Our aim is to find the biaxial strain in the (10-10) plane at which HfMoN2 (P-3m1) has a mean nearest-neighbour distance of 2.2297 Å, within 0.0010 Å. To this end we carry out a series of r2SCAN calculations in the unnamed code. We should keep in mind that runs are possible only at -1.6, -0.8, 0, +0.8 and +1.6 %.

The first run, at 0 %, gives 2.2263 Å. We know that stretching a crystal usually moves its atoms apart. With the current value too low, this points us toward +0.8 %, and the run there gives 2.2327 Å. The target of 2.2297 Å falls between the results for 0 % and +0.8 %, two adjacent settings, and neither is close enough to count. We therefore report the closer one, +0.8 %, with 2.2327 Å, and note that a linear estimate puts the target at about +0.42 %.